At which biaxial strain in the (100) plane does LiNi3Cu3Sn (Amm2) have a volume per atom of 11.889 Å³? We accept a deviation of 0.020 Å³. The calculations use r2SCAN in VASP 6.6.1. The available settings are -2.4, -1.6, -0.8 and 0 %. No other values can be used.

The search starts at 0 %, with a result of 12.281 Å³. So far the result is too high. We use a known fact here: stretching a crystal usually gives it more volume. This points to -0.8 %, which gives 12.150 Å³. From the last two runs, a straight line points to about -2.39 %. We use -2.4 %, the nearest available setting. The result is 11.887 Å³. That meets the target of 11.889 Å³. No more runs are needed.